Calculations with PBE in VASP 6.6.1 determine at which strain along [1-100] under uniaxial stress the uniaxial stress of Al3NiPt (P3m1) reaches −1.40 GPa within 0.30 GPa. The accessible settings are limited to -1.6, -0.8, +0.8 and +1.6 %.

The calculation at +0.8 % comes first and gives 1.39 GPa. The result is too high. It is known that more stretching needs more tensile stress, which points to −1.6 %. The run at −1.6 % gives −3.03 GPa. From a straight line through the last two results, the target lies at about −0.71 %. We run at −0.8 %, the nearest setting available, and obtain −1.47 GPa. This is within tolerance of the target, and the search ends.